Which of 11 crystals that contain hafnium comes to a longitudinal speed of sound of 7.293 km/s, within 0.100 km/s, was determined through successive PBEsol calculations in GPAW 26.7.0, one candidate per run. The table below lists the candidates together with their volume per atom, taken from earlier calculations.

```
candidate              volume per atom (Å³)
HfC (rock salt)                        12.3
HfGe (rock salt)                       19.5
HfPdGe (half-Heusler)                  18.6
HfNbCN (P4/mmm)                        11.2
HfNbC2 (P4/nmm)                        11.6
HfRh3B (Pm-3m)                         13.6
HfMoAs4 (Cm)                           17.9
Hf2SiGeO8 (P2/m)                       10.6
HfWSi (P3m1)                           17.5
Mg2HfB6 (R-3m)                          9.6
HfWC (P3m1)                            13.8
```

In earlier results for crystals that contain hafnium, the longitudinal speed of sound mostly falls as the volume per atom rises, and this relation guided which candidate came next.

Starting with HfRh3B, the calculation gives a longitudinal speed of sound of 5.684 km/s.

The value being too low, the search turns to Mg2HfB6, which has a smaller volume per atom (9.6 Å³). Its calculated value is 8.392 km/s.

A straight line through the last two results puts the target at a volume per atom of about 11.2 Å³. Of the remaining candidates, HfNbCN comes closest with 11.2 Å³, and it gives 7.159 km/s.

A linear estimate from the two latest results places the target near a volume per atom of 11.0 Å³. The nearest remaining crystal is Hf2SiGeO8 (10.6 Å³), which yields 7.310 km/s.

Its result meets the target of 7.293 km/s within the tolerance, which identifies it as the crystal sought.